The biaxial strain in the (001) plane that gives LaRhGe3 (I4mm) a chosen density

The target is a density of 7.760 g/cm³ for LaRhGe3 (I4mm), within 0.010 g/cm³. The setting to vary is biaxial strain in the (001) plane. Each run uses PET-OMAD-S in UPET 0.3.1. The settings at which a calculation may be performed are restricted to -1, 0, +1 and +2 %.

Start at -1 %. The result is 8.009 g/cm³. So far the result was too high. It is known that stretching a crystal usually lowers its density. That pointed to 0 % as the next setting. The run gave 7.918 g/cm³.

A linear estimate from the last two runs points to about +1.7 %. The run at +2 % is the nearest possible. Its value is 7.756 g/cm³. This is within the tolerance. The search ends here.